Matching a wanted band gap within a set of crystals of space group Amm2 that contain phosphorus

Among 12 crystals of space group Amm2 that contain phosphorus, we look for one with a band gap of 0.86 eV, to within 0.05 eV. Calculations use LDA in CP2K, one candidate per run. Earlier calculations give the following values of formation energy for the candidates:

```
candidate,formation energy (eV/atom)
Ga2PN,0.025
AlGa3P4,-0.479
Al2In2As3P,-0.355
B4SbP3,-0.144
AlIn3P4,-0.310
GaB5P3N3,-0.192
Mg6SnP,-0.048
Cd2Ag2AsPO8,-1.380
InB5P3N3,0.010
Al4P3N,-0.699
Al4As3P,-0.529
Ga2In2Sb3P,-0.113
```

The choice is guided by earlier results for crystals of space group Amm2 that contain phosphorus, where a higher formation energy mostly went along with a smaller band gap.

Candidate one: B4SbP3. Result: 0.51 eV.

The result is below the target, which points to a crystal with a lower formation energy. For Al2In2As3P, with a formation energy of -0.355 eV/atom, the value obtained is 0.86 eV.

That matches the target within the tolerance. This crystal is the one we were looking for.